Among 11 films with (100) faces, we want one whose ionisation energy comes to 5.810 eV, within 0.050 eV. Calculations run one candidate at a time with PBEsol in Quantum ESPRESSO 7.5. Earlier calculations give the mean nearest-neighbour distance of each candidate, listed below.

<table>
<tr><th>candidate</th><th>crystal structure</th><th>film</th><th>mean nearest-neighbour distance (Å)</th></tr>
<tr><td>ZrTiO4(100)</td><td>C2/m</td><td>5.1 Å</td><td>1.96</td></tr>
<tr><td>In2O3(100)</td><td>Pbcn</td><td>15.9 Å</td><td>2.11</td></tr>
<tr><td>Pb2TeSe(100)</td><td>C2/m</td><td>21.7 Å</td><td>3.02</td></tr>
<tr><td>TiSiO4(100)</td><td>C2/m</td><td>8.9 Å</td><td>1.78</td></tr>
<tr><td>Sc2GeTe2Se2(100)</td><td>Imm2</td><td>5.6 Å</td><td>2.61</td></tr>
<tr><td>BaPbO3(100)</td><td>I4/mcm</td><td>12.0 Å</td><td>2.23</td></tr>
<tr><td>HfTiO4(100)</td><td>C2/m</td><td>10.1 Å</td><td>1.94</td></tr>
<tr><td>BaLiTeF(100)</td><td>P4/nmm</td><td>4.5 Å</td><td>2.58</td></tr>
<tr><td>ZrHfSe4(100)</td><td>I-4m2</td><td>7.9 Å</td><td>2.55</td></tr>
<tr><td>Cd5TeSe2S2(100)</td><td>I-4m2</td><td>6.5 Å</td><td>2.55</td></tr>
<tr><td>Al2B3N5(100)</td><td>C2</td><td>6.3 Å</td><td>1.53</td></tr>
</table>

In earlier results for films with (100) faces, the ones whose mean nearest-neighbour distance is larger mostly have an ionisation energy that is lower, so the mean nearest-neighbour distance is a useful guide here.

To start, we calculate Pb2TeSe(100) and get 4.067 eV.

That is too low, so a crystal with a smaller mean nearest-neighbour distance is next: TiSiO4(100), whose mean nearest-neighbour distance is 1.78 Å. It gives 5.818 eV.

That matches the target of 5.810 eV, and the search ends after two runs.